The target is a density of 6.057 g/cm³ for GaInSb2 (R3m), with a tolerance of 0.020 g/cm³. The setting varied is pressure. Each run is a PBEsol calculation in the unnamed plane-wave code. Runs are available only at 0, 1, 2 and 4 GPa.

Starting at 0 GPa gives a value of 5.628 g/cm³.
So far the result is too low. Since pressure raises the density, the search moves to 1 GPa. The value there is 5.745 g/cm³.
The last two points, joined by a straight line, meet the target at about 3.7 GPa. The closest setting on offer is 4 GPa. There the value is 6.054 g/cm³.
This lies close enough to the target of 6.057 g/cm³. The search stops after three runs.